We searched for the share of Zn replaced by Cu that brought the longitudinal speed of sound of ZnO (rock salt) to 6.309 km/s, within 0.020 km/s, using PBEsol calculations performed with VASP. The grid of settings comprised 0, 25, 50, 75 and 100 % only.

The first run, at 0 %, gave 6.338 km/s. Since the result from the extreme setting used first was too high, all remaining candidates lay on one side of it. The run with 25 % followed and yielded 6.298 km/s. The result met the target of 6.309 km/s within the tolerance, so no further runs were made.